## Finding the number of layers that gives HgI2 (P4_2/nmc) a chosen electron affinity

This example asks at which number of layers the electron affinity of HgI2 (P4_2/nmc) equals 5.03 eV, to within 0.03 eV. We answer it by calculations in GPAW with LDA. Before these calculations, the structures had been relaxed with another method, r2SCAN+D3(BJ). Calculations are available only at the following settings: 1, 2, 3 and 5 layers.

The first run, at 1 layer, gives 4.51 eV. Since the first run already sat at one end of the range of settings and its value was too low, the remaining candidates all lie on one side of it. Of these, 2 layers comes next, and it gives 4.80 eV. We are closer now, though not yet there, so we go on in the same direction to 3 layers. This gives 4.91 eV. The direction was right, but the step was too small. A run further on, at 5 layers, gives 5.02 eV. This meets the target. At 5 layers the value is 5.02 eV, and the search took four runs.

To summarize, the table that follows gives each run in turn, in the order in which they were made.

| layers | electron affinity (eV) |
|---|---|
| 1 | 4.51 |
| 2 | 4.80 |
| 3 | 4.91 |
| 5 | 5.02 |